The task: find the pressure at which ZnO (wurtzite) has a mean nearest-neighbour distance of 1.930 Å, within 0.003 Å. We calculate with PBEsol in Quantum ESPRESSO. Runs are available at 0, 4, 8 and 12 GPa and at no other setting, so the answer must be one of these.

We begin at 12 GPa, which gives 1.924 Å.

The value so far is too low. Since pressure usually brings the atoms closer together, we move to 8 GPa, which gives 1.938 Å. No available setting meets the tolerance. The target of 1.930 Å falls between 8 GPa and 12 GPa, of which 12 GPa comes closer with 1.924 Å. Interpolating linearly between them, we expect the target at roughly 10.3 GPa.